Which biaxial strain in the plane normal to [001] gives CsSnI3 (cubic perovskite) the wanted volume per atom

I looked for the biaxial strain in the plane normal to [001] that brings the volume per atom of CsSnI3 (cubic perovskite) to 46.87 Å³, within 0.07 Å³, using r2SCAN in the unnamed code and trying one setting after another. I should add that I can only run the calculations at -1.65, -0.67, -0.17 and 0 % and at nothing in between.

The first setting was 0 %, with a result of 48.25 Å³. The value so far was too high, and since stretching a crystal usually gives it more volume, the next setting had to lie on the side that corrects this. I chose −0.17 %, which gave 48.12 Å³. On a straight line through the previous two points the target falls at about −1.80 %. Taking the nearest setting, −1.65 %, gave 46.87 Å³. Since this lies within the tolerance, the search was complete after three runs.